Search over strain along [0001] under uniaxial stress for HfWCN (P3m1). Target volume per atom: 11.127 Å³ within 0.006 Å³. Each run is a PET-OMAD-S calculation in UPET. The available settings are 0, +0.5, +1 and +1.5 %. No others can be run.

First setting 0 %. The value comes out as 11.048 Å³. Stretching a crystal usually gives it more volume. The value so far is too low. So +0.5 % is tried next. It gives 11.081 Å³.

The last two points on a straight line give about +1.20 % for the target. The run goes to +1 %, the nearest option, and gives 11.112 Å³. The value moved toward the target but did not reach it. +1.5 %, further on, gives 11.144 Å³. Result: no available setting fits. The target of 11.127 Å³ falls between +1 % and +1.5 %. Neither result is within the tolerance. Best result: +1 %, with 11.112 Å³. A straight line between the two would hit the target near +1.23 %.